Finding the biaxial strain in the (010) plane that gives W3MoSe4S4 (Pmm2) a target strain normal to the plane

We look for the biaxial strain in the (010) plane at which W3MoSe4S4 (Pmm2) has a strain normal to the plane of 0.442 %, within 0.060 %, and run GFN1-xTB calculations in tblite 0.8.0 to find it. For this question, the data set offers runs at -2, -1, +1 and +2 % and nowhere else.

We start at -1 % and obtain 0.281 %. The value so far is too low. Since a crystal that is stretched in a plane usually gets thinner across it, the search moves to -2 %, which gives 0.568 %. The search ends without a match. The target of 0.442 % lies between the results for the neighbouring settings -2 % and -1 %, yet both miss the tolerance. Of the two, -2 % comes closest with 0.568 %. Linear interpolation puts the target at roughly -1.6 %.